Among 10 crystals of space group P-6m2, we looked for one with a volume per atom of 18.4 Å³, within 0.6 Å³. The volume per atom was calculated with LDA in CP2K, candidate by candidate.

The table below lists the known mean atomic mass of each candidate.

| candidate | mean atomic mass (u) |
|---|---|
| ZrMoTe4 | 116.26 |
| Mg2MoN2F | 31.93 |
| Ti4AlGeC2 | 39.39 |
| Mn2BiAs | 98.44 |
| InAgSb2 | 116.55 |
| SnC | 65.36 |
| InSe | 96.90 |
| Ti4AlSnC2 | 45.15 |
| InAgBi2 | 160.16 |
| Ti4AlPbC2 | 56.21 |

Earlier results for crystals of space group P-6m2 showed a pattern. Those with a higher mean atomic mass mostly had a larger volume per atom. This guided the choice.

The first candidate was Ti4AlPbC2. Its volume per atom came out as 13.9 Å³. That was too low. So a crystal with a higher mean atomic mass came next: InSe, with 96.90 u. It gave 28.2 Å³. Fitting a straight line to the last two results gave a mean atomic mass of about 69.01 u. The next run was on SnC, with 65.36 u. The value was 18.4 Å³. That was within the tolerance, so this crystal was the one sought. No more crystals were tried.